Which of the 9 crystals that contain sulfur has a minimum direct gap of 2.61 eV? A result within 0.10 eV is accepted, and the minimum direct gap is obtained for each candidate separately from PBEsol0 calculations in PySCF 2.15.1. The calculations were performed on structures previously relaxed with r2SCAN+D3(BJ).

The following table gives the known mean atomic mass of every candidate.

| candidate | structure | mean atomic mass (u) |
|---|---|---|
| Bi2S3 | R-3m | 102.8 |
| HfS2 | CdI2 type | 80.9 |
| WSnS4 | P-6m2 | 71.8 |
| SnS2 | CdI2 type | 60.9 |
| GeS2 | Ibam | 45.6 |
| SiS2 | Ibam | 30.7 |
| BS | P-3m1 | 21.4 |
| SnS2 | Ibam | 60.9 |
| WMoS4 | P-6m2 | 68.0 |

Earlier results for crystals that contain sulfur show that those with a higher mean atomic mass mostly have a smaller minimum direct gap. This is used to guide the choice of the next candidate.

1. A first calculation is made for WSnS4, giving 2.32 eV.
2. This is too low, so a crystal with a lower mean atomic mass is taken next: SnS2 (CdI2 type), whose mean atomic mass is 60.9 u. It gives 3.38 eV.
3. If the last two results are joined by a straight line, the target corresponds to a mean atomic mass of roughly 68.8 u. Among those not yet calculated, WMoS4 (68.0 u) is nearest, and the result is 2.67 eV.

The search is concluded here, as this crystal gives the required value.